In this example, the pressure is sought at which the lattice parameter a of In4SbAsP2 (P-4m2) reaches 4.2209 Å, within 0.0080 Å. The question is answered by calculations with PBEsol in VASP. For this question, the settings at which runs can be carried out are 0, 2, 4, 6 and 8 GPa, and no others.

A value of 4.3085 Å is found in the first run, which is made at 0 GPa. So far the result is too high. It is known that pressure usually shortens the lattice parameters. Accordingly, 4 GPa is tried next, and 4.2236 Å is obtained. The difference from the target, 4.2209 Å, is now within the tolerance, so the search can be ended.